The question addressed is which of 12 crystals that contain hafnium reaches a density of 6.5 g/cm³, within 0.2 g/cm³. The density is obtained candidate by candidate from PBE calculations in CP2K.

Known values of the mean atomic mass are listed for each candidate in the table below.

```
candidate,mean atomic mass (u)
Sr2HfTiO6 (P4mm),50
ZrHf3C4 (R-3m),84
ZrHf3Si4 (Pm),92
HfGeO4 (P-42_1m),53
Ba3ZrHf2O9 (P-3m1),67
HfZnO3 (R3c),58
HfTa2NbN4 (P-6m2),86
KLaHf2O6 (Fm-3m),63
Zr2HfSnS8 (C2/m),61
HfNb2MoN4 (Pmm2),65
HfMo3N4 (P2/m),65
HfO2 (fluorite),70
```

The choice of candidates is guided by earlier results for crystals that contain hafnium, in which a higher mean atomic mass mostly accompanies a higher density.

Starting with HfTa2NbN4, one obtains a density of 13.1 g/cm³.

The value is above the target. A lower mean atomic mass is therefore sought, and HfGeO4 (53 u) is calculated next, giving 7.7 g/cm³.

Since the result is too high, the search moves to a lower mean atomic mass. The candidate Sr2HfTiO6, whose mean atomic mass is 50 u, gives 6.2 g/cm³.

On the basis of the results so far and the rule that guided the search, the wanted crystal should have a mean atomic mass between 50 u and 53 u. None of the remaining untried candidates lies in that range, so the search ends here without a match. The closest result was that of Sr2HfTiO6, with 6.2 g/cm³.